From a pool of 14 crystals that contain tellurium, one candidate at a time is calculated with PBEsol in GPAW 26.7.0, with the goal of finding a volume per atom of 24.4 Å³ to within 0.4 Å³.

For each candidate, the mean atomic mass is available in advance and is shown below.

```json
[
  {"candidate": "MgCd3Te2SeS", "structure": "Pmm2", "mean atomic mass (u)": 90.97},
  {"candidate": "AlGaCdTe2S2", "structure": "C2", "mean atomic mass (u)": 75.49},
  {"candidate": "CdCu2SnTeSe3", "structure": "Ama2", "mean atomic mass (u)": 90.34},
  {"candidate": "Be4HgTe5", "structure": "I-4m2", "mean atomic mass (u)": 87.46},
  {"candidate": "Ge6Te2Se3S", "structure": "Pm", "mean atomic mass (u)": 80.00},
  {"candidate": "Fe2TeSe", "structure": "C222", "mean atomic mass (u)": 79.57},
  {"candidate": "Hg6Te3SeS2", "structure": "P31m", "mean atomic mass (u)": 144.12},
  {"candidate": "Ca3TeC", "structure": "Pm-3m", "mean atomic mass (u)": 51.97},
  {"candidate": "Ga2TeS2", "structure": "I4_1md", "mean atomic mass (u)": 66.23},
  {"candidate": "Mg2Zn2TeS3", "structure": "Amm2", "mean atomic mass (u)": 50.39},
  {"candidate": "Li3TaTe2Se2", "structure": "F-43m", "mean atomic mass (u)": 76.86},
  {"candidate": "SnPbTeS", "structure": "Cm", "mean atomic mass (u)": 121.39},
  {"candidate": "Cd3HgTe3S", "structure": "P3m1", "mean atomic mass (u)": 119.08},
  {"candidate": "KInTe2", "structure": "I4/mcm", "mean atomic mass (u)": 102.28}
]
```

In the case of crystals that contain tellurium, earlier work shows that a higher mean atomic mass is largely associated with a larger volume per atom, and the search is steered accordingly.

The search starts with MgCd3Te2SeS, yielding 29.5 Å³. The result is above the target, so Ca3TeC, with a lower mean atomic mass of 51.97 u, is calculated next and gives 24.4 Å³. This crystal thus satisfies the target, and the search ends after two runs in total.